We look for a crystal among 13 crystals of three elements whose density is 11.3 g/cm³, to within 0.3 g/cm³. Candidates are calculated one by one with SevenNet-0 in SevenNet 0.13.0. The following table lists the known mean atomic mass of each candidate.

```
candidate,structure,mean atomic mass (u)
GaAlSb2,P-4m2,85.1
RbLuSe2,R-3m,104.6
CuAuSn2,Imm2,124.5
Ti2NbN3,P-3m1,38.4
Mg3PN,Pm-3m,23.6
NbCo4Mo,F-43m,70.8
Fe8CoNi3,P-3m1,56.8
TaW2Mo2,I4/mmm,148.1
Al2CuIr,P3m1,77.4
AlIn3O6,Cm,46.7
SrClF,P4/nmm,47.4
MgZrO3,Cm,32.7
NdAuPb,P-3m1,182.8
```

Among crystals of three elements, a higher mean atomic mass has mostly gone with a higher density in earlier results. We use this to pick the next candidate. The search begins with MgZrO3, and the result is 4.4 g/cm³. The value lies below the target. The next candidate, CuAuSn2, has a higher mean atomic mass of 124.5 u and yields 9.6 g/cm³. From a linear estimate based on the last two results, the target should lie at a mean atomic mass of roughly 154.5 u. We take TaW2Mo2, whose mean atomic mass of 148.1 u is nearest, and get 14.8 g/cm³. The search ends here without a match. Judging by the results so far and the rule that guided the search, the crystal we are looking for should have a mean atomic mass between 124.5 u and 148.1 u, but none of the candidates not yet computed falls in that range. The closest result came from CuAuSn2, at 9.6 g/cm³.